The target is a static permittivity of 13.34 for SnSiO4 (Cmmm), with a tolerance of 0.30. We vary the biaxial strain in the (100) plane and compute each setting with PBE in the unnamed code. Runs are possible only at -1.6, -0.8, 0, +0.8 and +1.6 %, and the search therefore stays within this set.

At 0 %, the first calculation yields 14.27.

The result exceeds the target. We test −1.6 % to learn which way the value moves and get 12.59.

A straight line through the two latest runs points to about −0.89 %. The closest available setting, −0.8 %, returns 13.27.

This is close enough to the target of 13.34, and the protocol ends after three runs.